This search looks for a crystal among 10 crystals of three elements whose minimum direct gap comes to 1.4 eV, to within 0.1 eV. Each is calculated in turn with PBEsol in FLEUR MaX-R8.1. Geometry came from a prior r2SCAN relaxation.

Mean atomic mass is already known for all candidates:

```
candidate,structure,mean atomic mass (u)
MgCdSe2,P-4m2,73.66
Rb2SnCl6,Fm-3m,55.82
NaMgSb,P4/nmm,56.35
TiZnO3,R-3,32.25
MgCdS2,P-4m2,50.21
ScAgS2,P3m1,54.24
ZnGe2O3,C2/m,43.11
InAuS2,R-3m,93.98
MgTiN2,R-3m,25.05
AlAuS2,R-3m,72.02
```

Earlier results on crystals of three elements show a trend: where mean atomic mass is higher, minimum direct gap is mostly smaller. Candidates are chosen with this in mind.

Starting point ScAgS2, result 1.8 eV.

This is too high, so a crystal with a higher mean atomic mass comes next: AlAuS2, whose mean atomic mass is 72.02 u. It gives 2.0 eV.

AlAuS2 breaks the rule of thumb. Other factors besides mean atomic mass matter here. Result too high. Next candidate InAuS2, mean atomic mass 93.98 u, higher than before. Result 0.9 eV.

The result is below target, so MgCdSe2, with a lower mean atomic mass of 73.66 u, is next. It gives 1.4 eV.

Match found after four runs: this is the crystal that was sought.